This part of the data set records a search for the pressure that brings the band gap of Y8Te3SO8 (P4/mmm) to 1.045 eV, to within 0.005 eV, using calculations with PBEsol in Quantum ESPRESSO 7.5. Runs can be carried out at 0, 2, 4 and 8 GPa and at no other settings.

The first run, at 0 GPa, gives 1.022 eV. The search began at one end of the settings, where the result turned out too low. Only one direction was left open after that, and the following run, at 2 GPa, gave 1.048 eV. With this the search was complete, since the result is within the tolerance. An interpolation between the runs places the setting for exactly 1.045 eV at about 1.77 GPa.